At which biaxial strain in the (010) plane does the volume per atom of W3MoSi8 (P2/m) equal 12.6 Å³, within 0.1 Å³? The question is answered by PET-MAD-S 1.6 calculations in UPET. Results may be obtained at -3, -1.5, 0, +1.5 and +3 %, but not at intermediate or other settings.

Starting at 0 %, the calculation gives 13.3 Å³. At this stage the result was too high. It is known that stretching a crystal usually gives it more volume. Accordingly, the search moved to -3 %, where the calculated value was 12.6 Å³. As this is within the tolerance of the target value, no further runs were made. The search required two runs.